Among 9 crystals of space group P2/m, the search looks for a minimum direct gap of 1.95 eV, allowing 0.20 eV. Each candidate is calculated separately with HSE06@PBE in GPAW. Before these calculations, all structures had been relaxed with PBE+D3(BJ). Candidates, with their mean atomic mass as already known:

| candidate | mean atomic mass (u) |
|---|---|
| TaAsBr8 | 89.51 |
| TaSbBr8 | 94.19 |
| CaMgCl4 | 34.36 |
| PtSnSe2S2 | 89.31 |
| CaCdCl4 | 49.05 |
| TaPBr8 | 85.12 |
| ZrHfS4 | 66.33 |
| TaBiBr8 | 102.92 |
| Mg2Br3Cl | 53.96 |

Among crystals of space group P2/m, a higher mean atomic mass has mostly gone with a smaller minimum direct gap in earlier results. The search uses this as a guide.

The calculation for PtSnSe2S2 comes first and yields 1.08 eV. Since the value is below the target, the search moves to a lower mean atomic mass. TaPBr8, at 85.12 u, yields 1.14 eV. The result falls short of the target. Next comes ZrHfS4, whose mean atomic mass is lower at 66.33 u. Result: 1.82 eV. The crystal meets the criterion, so no further candidate is needed. Total: three runs.